We look for the share of Se replaced by S at which the band gap of WMoSe4 (single layer) reaches 1.812 eV within 0.007 eV, and answer this with PBEsol calculations in CP2K. The available settings are 0, 25, 50, 75 and 100 %, and no others.

A first calculation at 25 % gives 1.633 eV. To find the direction from a value that is too low, we add a run at 0 %, which yields 1.539 eV.

A linear estimate from the last two runs places the target near 73 %. We run at 75 %, the closest setting available, and obtain 1.811 eV. The value falls within the tolerance, and the search concludes here.

The runs described so far appear in the following table in the order of their completion.

```
share replaced (%)  band gap (eV)
25                          1.633
0                           1.539
75                          1.811
```